## The electron affinity across sheets that contain sulfur: looking for a given value

Which of 10 sheets that contain sulfur has an electron affinity of 4.93 eV, within 0.06 eV? To find out, I calculated the electron affinity for one candidate at a time. I used PBE in VASP 6.6.1. The atomic positions and cells were relaxed with LDA beforehand. Earlier calculations give the band gap for every candidate. We collect them in the following table.

| candidate | band gap (eV) |
|---|---|
| W3MoSe2S6 | 1.8 |
| W2SeS3 | 1.9 |
| WMoSeS3 | 1.8 |
| WMoSe3S | 1.7 |
| Mo2SeS3 | 1.8 |
| GeS | 0.6 |
| Sn2Se3S | 0.8 |
| WMo3Se2S6 | 1.8 |
| Hf3Se5S | 0.5 |
| SnS2 | 1.6 |

Earlier results for sheets that contain sulfur show a trend. Those with a larger band gap mostly have a smaller electron affinity. We use this to guide the choice.

I started with Mo2SeS3. The calculation gives 3.88 eV.

The value lies below the target. A crystal with a smaller band gap is therefore next. This is GeS, at 0.6 eV. The result is 4.35 eV.

The result falls short of the target. The next crystal needs a smaller band gap. Hf3Se5S fits this with 0.5 eV. Its result is 4.95 eV.

This crystal meets the target. No further candidates need to be checked.